Task: find which of 10 crystals of space group I-42m had a band gap of 0.932 eV, within 0.200 eV. The band gap was calculated with PBEsol in Quantum ESPRESSO 7.5, one candidate at a time.

The mean atomic mass of each candidate was already known:

```
candidate	mean atomic mass (u)
ZrHf2TiSe8	94.0
CaLi2SiO4	18.3
ZnAu2GeS4	82.5
Rb3NbO8	39.8
K3AsS4	40.1
LiHf2BiO6	66.9
ZnGa2Se4	74.4
ZrHf2GeO8	54.1
TaCu3S4	62.5
ZrHf2TiS8	62.7
```

Previous results for crystals of space group I-42m had shown that the band gap was mostly smaller where the mean atomic mass was higher. This was used to pick candidates. First candidate: ZnAu2GeS4. Its band gap came out as 0.000 eV. To bring the value up toward the target, a lower mean atomic mass was tried: ZnGa2Se4, at 74.4 u, which gave 1.014 eV. That matched the target of 0.932 eV within the tolerance, and the search among crystals stopped here.